### Screening crystals of space group I4/mmm for a target density

Among 10 crystals of space group I4/mmm, one with a density of 3.91 g/cm³ to within 0.20 g/cm³ is sought. Candidates are calculated one after another, using PBEsol in GPAW 26.7.0.

The table below gives the known mean atomic mass of every candidate.

| candidate | mean atomic mass (u) |
|---|---|
| BaRh2B2 | 73 |
| VAl3 | 33 |
| ZrAu2 | 162 |
| Zr2TiC3 | 44 |
| MnCo4Ni2Pt | 75 |
| AgTeSe2 | 98 |
| CaPd2Si2 | 62 |
| ZrV2 | 64 |
| YFe2Si2 | 51 |
| ScCu2 | 57 |

Within crystals of space group I4/mmm, earlier results associate a higher mean atomic mass mostly with a higher density, which guides the choice. For the first candidate, YFe2Si2, the density comes out as 5.85 g/cm³. This is above the target, so a crystal with a lower mean atomic mass is taken next: VAl3, with a mean atomic mass of 33 u. It gives 3.78 g/cm³. This lies within the tolerance, which identifies this crystal as the one sought.